The aim is to find the pressure that brings the mean nearest-neighbour distance of CdPbS2 (P4/mmm) to 2.8437 Å with a tolerance of 0.0050 Å. Calculations are carried out at the CHGNet 0.3.0 level in the chgnet package. The settings considered here are limited to 0, 1.5, 3 and 6 GPa.

A first run is performed at 0 GPa and gives 2.8992 Å.

The result to date is too high. It is established that pressure usually brings the atoms closer together, so the search continues with 3 GPa, for which a value of 2.8452 Å is obtained.

Agreement with 2.8437 Å is thus achieved within the tolerance, concluding the search after two runs.